Using Quantum ESPRESSO with PBEsol+D3(BJ), the minimum direct gap was computed candidate by candidate to find which of 9 crystals of space group P3m1 that contain sulfur comes to 1.29 eV within 0.04 eV. Before these calculations, the structures had been relaxed with PBE+D3(BJ). The mean atomic mass is already known for every candidate and is listed below.

| candidate | mean atomic mass (u) |
|---|---|
| In4SeS3 | 79 |
| In2SeS | 85 |
| Ga2In2Se3S | 80 |
| Ga4TeSe2S | 75 |
| GaInSeS | 74 |
| Ga4TeSeS2 | 69 |
| Al4TeSe2S | 53 |
| Al4SeS3 | 35 |
| Ga4SeS3 | 57 |

For crystals of space group P3m1 that contain sulfur, earlier results indicate that the minimum direct gap is mostly smaller where the mean atomic mass is higher. This relation was used to choose candidates. The search opens with In4SeS3, whose minimum direct gap comes out at 0.54 eV. Since the value is below the target, the next choice is Ga4SeS3, whose mean atomic mass is lower at 57 u. The result is 1.28 eV. Because this result lies within the tolerance, this crystal is the one sought, identified after two runs.